For BaTiO3 (P4mm), the question is which strain along [001] under uniaxial stress gives a mean nearest-neighbour distance of 2.097 Å, with a tolerance of 0.001 Å. The runs use PBE in VASP. Calculations are available only at -1.2, 0, +1.2 and +2.4 %.

A first run at +2.4 % yields 2.087 Å.

At the first setting, which lies at the edge of the range, the value was too low. The search continues on the only side left, with +1.2 %, and the result is 2.090 Å.

On a straight line through the last two runs, the target falls at roughly -1.6 %. The next run is therefore at -1.2 %, which gives 2.097 Å.

This meets the target of 2.097 Å within the tolerance, which ends the search.